LAMMPS calculations with Tersoff guide the search. The target is a uniaxial stress of 1.6 GPa for Si7Ge (P-43m), within 0.3 GPa. We vary the strain along [111] under uniaxial stress. The runs exist for -2, -1, +1 and +2 %, and for no other settings.

We start at −2 %. The result is −3.4 GPa. Our current result is too low. Because more stretching needs more tensile stress, we choose +1 % next. That run gives 1.7 GPa. That is close enough to 1.6 GPa, and we stop here after two runs.